The strain along [0001] under uniaxial stress is to be found at which MnB2 (P6/mmm) has a volume per atom of 7.224 Å³, within 0.007 Å³. Calculations are done with LDA in the unnamed plane-wave code. Only the settings -1.2, 0, +1.2 and +2.4 % can be used for runs.

First, -1.2 % is tried, giving 7.124 Å³. So far the result is too low. It is known that stretching a crystal usually gives it more volume. The next setting was therefore +1.2 %, which gave 7.221 Å³. This is close enough to the target. The search was completed in two runs.